To find the pressure giving InTlSe2 (I4/mcm) a Poisson's ratio of 0.3056 (tolerance 0.0009), a series of PET-OMAD-S calculations was carried out in UPET 0.3.1. The settings open to calculation are limited to 1.5, 3, 4.5 and 6 GPa.

Starting at 3 GPa, the result is 0.3128. As the result is too high and the direction is not yet known, a further run is made at 6 GPa. This gives 0.3239. A straight line through the last two runs reaches the target at about 1.1 GPa. The nearest available setting is 1.5 GPa, which gives 0.3061. The result is within the tolerance, and no further runs are needed.